### Screening films that contain arsenic for a target electron affinity

The aim here is to find which of 11 films that contain arsenic has an electron affinity of 4.589 eV within 0.030 eV, calculating the electron affinity with PBEsol+D3 in GPAW for one candidate at a time. The crystal structures used here had been relaxed beforehand with PBEsol.

The table below lists the band gap of each candidate, as known from earlier calculations.

```
candidate           crystal structure                     film  band gap (eV)
AlGa2In3As3P3(010)                 Cm                   12.2 Å          0.990
Al4SbAs3(10-10)                     –  14 Å, Sb at the surface          0.652
Al4As3P(10-10)                      –   14 Å, P at the surface          1.508
AlGaAsN(11-20)                   P3m1                    5.3 Å          0.492
In2BAs3(11-20)                   P3m1                    4.0 Å          1.428
Al4As3N(10-10)                      –   14 Å, N at the surface          0.909
Ga5As3P2(010)                      Cm                    5.9 Å          0.206
AlAs(10-10)                         –  14 Å, As at the surface          1.404
Al2BAs2P(010)                       –   11 Å, P at the surface          0.579
Al2BAs3(010)                        –  11 Å, As at the surface          0.520
AlGaInAs3(100)                   Imm2                   10.3 Å          0.617
```

The choice of candidates was guided by a trend seen earlier for films that contain arsenic: where the band gap is larger, the electron affinity is mostly smaller. For Al4As3N(10-10), the first candidate, the calculated electron affinity is 3.917 eV. As the result falls short of the target, Ga5As3P2(010), with a smaller band gap of 0.206 eV, is calculated next and gives 4.970 eV. Drawing a straight line through the last two points gives a band gap of roughly 0.460 eV for the target, and the nearest remaining candidate, AlGaAsN(11-20) (0.492 eV), yields 4.610 eV. That matches 4.589 eV within the tolerance, so this crystal is the one being looked for.